Question: which of the 11 crystals of space group Cm that contain oxygen has a band gap of 3.281 eV, within 0.100 eV? The band gap is calculated with LDA in SIESTA 5.4.2, one candidate at a time.

Formation energy of the candidates, from earlier calculations:

| candidate | formation energy (eV/atom) |
|---|---|
| Mg3CdO4 | -2.64 |
| In2Cd3SnO8 | -1.59 |
| Sc2Cd3SnO8 | -2.30 |
| ScGa3O6 | -2.61 |
| Sc2InBiO6 | -2.81 |
| Mg3ZnO4 | -2.81 |
| Mg2GeSe2O2 | -1.53 |
| BaSrZrHfO6 | -3.85 |
| Mg3HgO4 | -2.45 |
| YSc2InO6 | -3.42 |
| VWMo2SO7 | -2.20 |

Trend for crystals of space group Cm that contain oxygen from earlier results: higher formation energy, mostly smaller band gap. The candidates are chosen accordingly.

Run 1, Mg2GeSe2O2: 0.262 eV.

Too low. Next candidate, lower in formation energy: YSc2InO6 (-3.42 eV/atom), with 3.232 eV.

The target is 3.281 eV, and this crystal meets it. Total: two runs.